This page tracks a search among 9 films that contain selenium. The goal is an ionisation energy of 5.5 eV, give or take 0.1 eV. Candidates are calculated one by one with PBEsol in VASP 6.6.1. Earlier calculations give the band gap of each candidate. The table below lists them.

\begin{tabular}{lrrr}
\hline
candidate & crystal structure & film & band gap (eV) \\
\hline
Zn3Hg2SeS4(11-20) & R3m & 4.0 Å & 2.060 \\
MgZn2SeS2(11-20) & P3m1 & 5.9 Å & 2.502 \\
PdPtSe4(001) & P2\_1/c & 8.9 Å & 0.331 \\
PdPtSe2S2(001) & P2\_1/c & 5.6 Å & 0.675 \\
Cd4HgSe4S(11-20) & R3m & 4.3 Å & 1.732 \\
Ge5Te2Se2S(11-20) & R3m & 4.0 Å & 0.765 \\
Pb3TeSe2(001) & Immm & 13.2 Å & 0.741 \\
Cs2SeBr6(111) & Fm-3m & 18.5 Å & 1.855 \\
PdSeS(010) & P2\_12\_12\_1 & 8.6 Å & 0.152 \\
\hline
\end{tabular}

Among films that contain selenium, a larger band gap mostly goes with a higher ionisation energy. This comes from earlier results. It helps us pick the next candidate. The first candidate is Ge5Te2Se2S(11-20). Its ionisation energy comes out as 4.7 eV. The result is below the target. The next candidate should have a larger band gap. We take Cs2SeBr6(111), whose band gap is 1.855 eV, and get 6.1 eV. Since the value is too high, we look for a smaller band gap. Cd4HgSe4S(11-20) has 1.732 eV. It gives 5.7 eV. The search has stopped without a match. Going by the results so far and the search rule, the wanted crystal should have a band gap between 0.765 eV and 1.732 eV. None of the untried candidates falls in that range. The closest result was Cd4HgSe4S(11-20)'s, at 5.7 eV.